Calculations with rigid-ion Morse in LAMMPS are used to find the pressure at which the density of Sc2Ge2O7 (C2/m) matches 4.31 g/cm³, with a tolerance of 0.01 g/cm³. Runs were possible at 0, 3, 6, 9 and 12 GPa only, and the discussion below is confined to these settings.

The first calculation, at 0 GPa, gives 4.16 g/cm³. At 3 GPa, the calculation gives 4.24 g/cm³. This setting was selected because the preceding value was too low and because pressure raises the density.

A straight line through the last two results reaches the target at about 5.6 GPa. The nearest available setting is 6 GPa, which gives 4.31 g/cm³. With this result, the target of 4.31 g/cm³ is met within the tolerance, and the search concludes after three runs.